I wanted to find the pressure at which Ca2ZrSnO6 (Fm-3m) has a band gap of 4.40 eV (tolerance 0.04 eV), so I ran CP2K with PBE at several settings. The structures themselves come from an earlier relaxation with PBEsol. Runs are possible only at 0, 5, 10, 15 and 20 GPa.

My first run, at 0 GPa, gave 3.81 eV.

The value from my first run was too low, and that run had used the last setting available in that direction. That left one side only, so I tried 10 GPa and got 4.23 eV.

The last two runs, joined by a straight line, point to about 14.0 GPa. I went with 15 GPa, the closest I could do, which gave 4.41 eV.

This meets the target of 4.40 eV within the tolerance, and I ended the search after three runs.

The table below collects the runs described above, in the order in which I made them.

| pressure (GPa) | band gap (eV) |
|---|---|
| 0 | 3.81 |
| 10 | 4.23 |
| 15 | 4.41 |